Search over the biaxial strain in its plane for GeSe (single layer), target film height 2.70 Å, tolerance 0.01 Å. Method PBEsol, program GPAW. Available settings for the runs: -2, -1, 0, +1 and +2 %. No other values can be run.

Starting at 0 %, the result is 2.65 Å.
Below target. To find the direction, a second run at -1 %: 2.67 Å.
From a linear estimate through the last two points, the target lies at about -2.5 %. The nearest setting available is -2 %, which gives 2.70 Å.
That meets the target 2.70 Å within tolerance. Search stopped after three runs.